Using G0W0@PBE in ABINIT, we determined the biaxial strain in the (0001) plane required for the minimum direct gap of HgTe (P3_221) to equal 0.83 eV within 0.01 eV. The geometries were taken from earlier relaxations performed with PBEsol. Runs are available at 0, +0.75, +1.5 and +2.25 % and at no other settings.

The first calculation, at 0 %, gave 0.92 eV. An extreme setting was used for the first run, and its value exceeded the target. The remaining candidates therefore all lay to one side of it. Moving to +0.75 % gave 0.88 eV. A straight line through the last two points reaches the target at about +1.69 %. The nearest available setting is +1.5 %, which gave 0.82 eV. The result is within the tolerance, and no further runs were needed. In total the search took three runs.